**Finding the biaxial strain in the (001) plane that gives Co2Pd (Immm) a chosen volume per atom**

The aim is to find the biaxial strain in the (001) plane at which Co2Pd (Immm) has a volume per atom of 11.6 Å³, to within 0.1 Å³. Each trial setting is calculated with PBEsol using VASP. Runs are available at -3, -1.5, 0, +1.5 and +3 % and at no other settings.

We begin at 0 % and obtain 11.9 Å³. The value obtained so far is too high. Since stretching a crystal usually gives it more volume, the next run uses -1.5 %, which gives 11.8 Å³.

From the last two results, a linear estimate places the target at roughly -4.5 %. The run at -3 %, the nearest available setting, yields 11.6 Å³. That is within the tolerance, and the search stops here, after three runs in total.